The question is at which share of In replaced by Al the lattice parameter a of Sc3In2N5 (I4/mmm) reaches 3.23 Å, within 0.01 Å. I answered it with r2SCAN calculations in VASP 6.6.1. I can only run it at 0, 25, 50, 75 and 100 %.

I started at 25 %. That gives 3.20 Å. That lies below the target. A second run at 75 % was needed to find the direction. It gives 3.13 Å. A straight line through the last two runs reaches the target at about 4 %. The nearest available setting is 0 %, which gives 3.23 Å. This is close enough to 3.23 Å. The search ends after three runs.